At which biaxial strain in the (100) plane does the minimum direct gap of Si2GeO6 (C222) reach 7.91 eV, within 0.03 eV? Calculations with GLLB-SC in GPAW answer this. Prior to the calculations, PBEsol was used to relax the crystal structures. Runs could be performed at -2, -1, 0, +1 and +2 % and at no other settings.

At 0 %, the first run yields 8.06 eV. With the result too high and no direction yet known, a second run is made at -1 %, giving 8.18 eV. Drawing a straight line through the last two results puts the target near +1.3 %, so the next run is at +1 %, the closest setting available. It gives 7.90 eV. Since this is within the tolerance of the target value, the search was complete after three runs.